## Crystals of two elements screened for a target refractive index

The question addressed here is which of 11 crystals of two elements reaches a refractive index of 1.977, with a tolerance of 0.040. It is answered by calculating the refractive index with PBEsol in VASP 6.6.1, candidate by candidate. Previous calculations give the following values of the band gap for the candidates.

| candidate | structure | band gap (eV) |
|---|---|---|
| SiS2 | I-42d | 2.908 |
| SrO | rock salt | 3.152 |
| LiBr | wurtzite | 4.827 |
| AlF3 | R-3c | 7.783 |
| SiS2 | P3_221 | 2.254 |
| LiC | Immm | 3.171 |
| RbBr | rock salt | 4.218 |
| BeS | rock salt | 0.963 |
| NaBr | rock salt | 4.080 |
| Ga2O3 | Cmcm | 1.437 |
| LiBr | zinc blende | 4.859 |

Previous results for crystals of two elements suggest that the refractive index is mostly lower when the band gap is larger, and the candidates are chosen accordingly.

For the first candidate, SiS2 (P3_221), the calculation yields 2.503. Too high, so RbBr is tried next, with a larger band gap of 4.218 eV. Its result is 1.608. A straight line through the last two results puts the target at a band gap of about 3.408 eV. Among the remaining candidates, LiC comes nearest, with 3.171 eV, and it gives 1.852. Linear estimation from the two latest results points to a band gap near 2.635 eV. The remaining candidate closest to this is SiS2 (I-42d) (2.908 eV), for which the result is 2.343. That is too high, so the next candidate has a larger band gap: SrO, at 3.152 eV. It gives 1.971. This is close enough to the target of 1.977, and the search concludes with this crystal after five runs.